# Screening crystals that contain lanthanum by effective electron mass

Here the question is which of 15 crystals that contain lanthanum has an effective electron mass of 0.67 mₑ, within 0.03 mₑ. To answer it, I calculate the effective electron mass with r2SCAN in VASP 6.6.1, one crystal at a time. Earlier calculations give the band gap of each candidate, listed in the table below.

| candidate | structure | band gap (eV) |
|---|---|---|
| KLaHfO4 | P4/nmm | 3.90 |
| LaYAu2O4 | P-6m2 | 3.06 |
| LaCuTeO | P4/nmm | 1.51 |
| LaAuS2 | Pnnm | 1.93 |
| LaInO3 | Pnma | 3.48 |
| LaZnPO | P4/nmm | 0.92 |
| LaLuSc2O6 | P-3m1 | 3.54 |
| La3YO6 | Pm | 4.22 |
| La2BeSb2Te | P-6m2 | 0.92 |
| La2LuAlO6 | P-6m2 | 3.84 |
| LaScAg2O4 | P2/c | 2.76 |
| LaScO3 | cubic perovskite | 3.27 |
| La4TeSO4 | Cmmm | 2.80 |
| La3Al4BiO12 | Im-3m | 4.31 |
| LaGaO3 | R-3c | 4.39 |

Among crystals that contain lanthanum, a larger band gap mostly goes with a larger effective electron mass, as earlier results show. This tells me which candidate to try. The first candidate is LaZnPO. Its effective electron mass comes out as 0.26 mₑ. Since the value is too low, I choose a crystal with a larger band gap, namely LaScAg2O4 at 2.76 eV. Its result is 0.68 mₑ. This crystal meets the requirement, so no further candidates need to be checked.